At which share of Te replaced by S does the maximum zone-centre vibration frequency of Bi2Sb2Te5Se (single layer) reach 225.2 cm⁻¹, within 5.0 cm⁻¹? Calculations with PBE in the unnamed code answer this. Runs are possible at 0, 20, 60, 80 and 100 %, and not at any setting in between.

A first run is made at 100 %. It gives 260.1 cm⁻¹. The search began at the edge of the available settings, where the result came out too high. This leaves one direction open, and the run with 60 % gives 244.2 cm⁻¹. The last two results, joined by a straight line, reach the target at about 12 %. A run at 20 %, the nearest setting, gives 228.7 cm⁻¹. This is close enough to the target to fall within the tolerance, and the search finishes with three runs.